# Worked example: searching crystals of three elements for a target effective electron mass

Let us find, among 12 crystals of three elements, one whose effective electron mass is 0.348 mₑ within 0.030 mₑ. We calculate the candidates one by one with PBE+U in Quantum ESPRESSO 7.5.

The table below lists the minimum direct gap of each candidate, known from earlier calculations.

```json
[
  {"candidate": "MgTiO3", "structure": "cubic perovskite", "minimum direct gap (eV)": 2.22},
  {"candidate": "Ti2N2O", "structure": "Cmc2_1", "minimum direct gap (eV)": 2.33},
  {"candidate": "ZrGeO4", "structure": "P-4m2", "minimum direct gap (eV)": 1.02},
  {"candidate": "TiSiO4", "structure": "F-43m", "minimum direct gap (eV)": 4.42},
  {"candidate": "ZnHgS2", "structure": "P3m1", "minimum direct gap (eV)": 0.36},
  {"candidate": "ScCuTe2", "structure": "P3m1", "minimum direct gap (eV)": 0.92},
  {"candidate": "ScCuS2", "structure": "P3m1", "minimum direct gap (eV)": 1.89},
  {"candidate": "ZnBeS2", "structure": "R3m", "minimum direct gap (eV)": 3.19},
  {"candidate": "SrTiO3", "structure": "cubic perovskite", "minimum direct gap (eV)": 2.62},
  {"candidate": "HfGeO4", "structure": "Cmmm", "minimum direct gap (eV)": 1.54},
  {"candidate": "ZrGeO4", "structure": "Cmmm", "minimum direct gap (eV)": 1.33},
  {"candidate": "SnSiO4", "structure": "F-43m", "minimum direct gap (eV)": 2.80}
]
```

For crystals of three elements, earlier results show the minimum direct gap and the effective electron mass mostly rising together, so a larger minimum direct gap suggests a larger effective electron mass. That guides our choice. Starting with ZrGeO4 (P-4m2), we get 0.260 mₑ. Since the result is too low, ZrGeO4 (Cmmm) comes next. Its minimum direct gap of 1.33 eV is larger. The calculation gives 0.358 mₑ. That matches the target of 0.348 mₑ, so the search ends with this crystal.